Searching crystals that contain calcium for a target transverse speed of sound

This search goes through 11 crystals that contain calcium looking for a transverse speed of sound of 3.2 km/s within 0.1 km/s. The transverse speed of sound of each candidate comes from a separate PET-OMat-S calculation in UPET. Each candidate's mean nearest-neighbour distance is known from previous calculations and is listed below.

```
candidate          structure  mean nearest-neighbour distance (Å)
SrCaMg4Sb4              P2/m                               2.9666
CaCdFe4O8                R3m                               2.0192
Na3CaYS4               P-43m                               2.7072
CaNi2            cubic Laves                               2.6814
CaPd2            cubic Laves                               2.8939
CaPbBi2               P4/mmm                               3.4899
CaTiCuH6               F-43m                               1.8827
CaMnCoP2               I-4m2                               2.3837
Ca4P2O                I4/mmm                               2.5360
KCaF3       cubic perovskite                               2.4256
Ca2AlPd2                Fdd2                               2.7404
```

For crystals that contain calcium, earlier calculations suggest that as mean nearest-neighbour distance rises, transverse speed of sound tends to fall. The choice of the next candidate follows this trend.

1. Our first calculation is for Ca2AlPd2, with a result of 2.2 km/s.
2. Below target. Going to a smaller mean nearest-neighbour distance, we calculate CaCdFe4O8 (2.0192 Å) and get 3.2 km/s.

That matches 3.2 km/s within the tolerance, so this crystal is the one, found after two runs.